I looked for the uniaxial strain along z at which Al2CdS4 (I-4) has a shortest interatomic distance of 2.269 Å, allowing 0.001 Å either way, using PBEsol in the unnamed plane-wave code. The calculations can only be carried out at 0, +0.75, +1.5, +2.25 and +3 %, so the answer is limited to these settings.

At 0 %, the first calculation gave 2.261 Å. It is known that stretching a crystal usually moves its atoms apart. As the value was too low, the next run used +1.5 %, and the result was 2.266 Å.

A linear estimate based on the last two runs gives about +2.40 %, so I took the nearest available setting, +2.25 %. It gave 2.269 Å. With this result the target is met within the tolerance, after three runs.

The following table summarises each run in turn, from first to last.

| strain (%) | shortest distance (Å) |
|---|---|
| 0 | 2.261 |
| 1.5 | 2.266 |
| 2.25 | 2.269 |